Using PBEsol+D3 in GPAW, we calculate the band gap of SiO2 (C222_1) at several settings of the biaxial strain in the (100) plane, looking for the one that gives 5.740 eV within 0.010 eV. Before these calculations, the crystal structures had been relaxed with a different method, r2SCAN. Runs are available at -4.5, -3, -1.5 and 0 % and at no other settings.

Starting at 0 %, the calculation returns 5.720 eV.

The value from the first run, made at the end of the range, is too low. The remaining settings all lie on one side, so -1.5 % comes next. It yields 5.769 eV.

This search does not succeed. The neighbouring settings -1.5 % and 0 % give results on either side of the target of 5.740 eV, but both are outside the tolerance. The closer result belongs to 0 %, at 5.720 eV. Joining the two results with a straight line, we would expect the target at about -0.6 %.